The band gap of crystals that contain fluorine and the search for a match

We want a crystal with a band gap of 1.18 eV, to within 0.20 eV, from a list of 12 crystals that contain fluorine. The calculations, with rVV10 in VASP, go one candidate at a time. These calculations start from structures that had already been relaxed, using PBEsol rather than the method applied here. To guide the choice, the table below gives the mean atomic mass of each candidate, which is known in advance.

| candidate | structure | mean atomic mass (u) |
|---|---|---|
| CsAsF6 | R-3m | 40.23 |
| NaAsF6 | R-3 | 26.49 |
| In2Pb3O5F2 | I4/mmm | 80.77 |
| K2ZnCl2F2 | I4/mmm | 36.07 |
| K2MgCl2F2 | I4/mmm | 30.20 |
| K2HgCl2F2 | I4/mmm | 55.38 |
| Rb2CdPbF6 | P4/mmm | 60.45 |
| Tl2Pb3O5F2 | I4/mmm | 95.70 |
| K2CdCl2F2 | I4/mmm | 42.79 |
| KAsF6 | R-3 | 28.50 |
| MgF2 | rutile | 20.77 |
| LiAsF6 | R-3 | 24.48 |

For crystals that contain fluorine, earlier results suggest a useful rule: where the mean atomic mass is higher, the band gap is mostly smaller. This helps decide which candidate to try. Starting with LiAsF6, we find a band gap of 4.93 eV. To bring the value down toward the target, we take Rb2CdPbF6, with a higher mean atomic mass of 60.45 u. Its result is 1.21 eV. That result lies within the tolerance, which makes this crystal the one being sought. The search ends after two runs.